Selecting from silver-doped crystals by maximum gap near the Fermi level

The search covers 13 silver-doped crystals and seeks a maximum gap near the Fermi level of 0.440 eV, within 0.080 eV, using PBE in the unnamed code for one candidate after another. Earlier calculations provide the change in volume per atom of every candidate. The table shows these values.

| candidate | crystal structure | defect | change in volume (%) |
|---|---|---|---|
| Mg2SiO4 | spinel | Ag-doped, cell of 56 atoms | 1.6 |
| Si3SnO8 | Immm | Ag-doped, cell of 48 atoms | 3.1 |
| HfZn2SnO6 | R3 | Ag-doped, cell of 40 atoms | 1.0 |
| CdSO4 | Pmn2_1 | Ag-doped, cell of 24 atoms | 0.3 |
| CdSnPb4Te6 | P-3m1 | Ag-doped, cell of 36 atoms | -1.9 |
| Mg3Zn5O8 | Cm | Ag-doped, cell of 32 atoms | 1.8 |
| TiO2 | P4_2/mnm | Ag-doped, cell of 48 atoms | 1.2 |
| Pb6Te2SeS3 | P2/m | Ag-doped, cell of 24 atoms | -1.4 |
| AlInHgSe2S2 | C2 | Ag-doped, cell of 35 atoms | -0.5 |
| Mg2Zn3O5 | Imm2 | Ag-doped, cell of 30 atoms | 1.9 |
| CdS | wurtzite | Ag-doped, cell of 36 atoms | -0.5 |
| ZnHg2Te3 | C2 | Ag-doped, cell of 24 atoms | -3.4 |
| MgZn5O6 | Cm | Ag-doped, cell of 36 atoms | 1.6 |

The search relies on a trend from earlier results for silver-doped crystals: where the change in volume per atom is larger, the maximum gap near the Fermi level is mostly larger as well.

A calculation for Ag-doped Mg2Zn3O5, the first candidate, gives a maximum gap near the Fermi level of 0.930 eV. That is too high, so the next candidate has a smaller change in volume per atom: Ag-doped HfZn2SnO6, with a change in volume per atom of 1.0 %. It gives 1.718 eV. Against the rule of thumb, Ag-doped HfZn2SnO6 lands further from the target. The change in volume per atom is not all that counts. Since the value lies above the target, the search picks Ag-doped CdSnPb4Te6, whose change in volume per atom of -1.9 % is smaller. It gives 0.623 eV. The value is too high, so Ag-doped ZnHg2Te3, with a smaller change in volume per atom of -3.4 %, comes next and gives 0.428 eV. This crystal meets the target of 0.440 eV, so no further candidate follows.